Search over pressure for a set lattice parameter c in CdSnO2 (P4mm)

At what pressure does the lattice parameter c of CdSnO2 (P4mm) reach 4.29 Å, within 0.01 Å? Calculations with rev-vdW-DF2 in VASP 6.6.1 answer this. Only 0, 0.5, 1 and 2 GPa can be used as settings.

First run: 4.41 Å at 0 GPa. So far the result is too high. Since pressure usually shortens the lattice parameters, the search moves to 0.5 GPa. The value there is 4.34 Å. A straight line through the last two runs reaches the target at about 0.86 GPa. The nearest available setting is 1 GPa. It gives 4.29 Å. The result meets the target within the tolerance. No further runs are needed.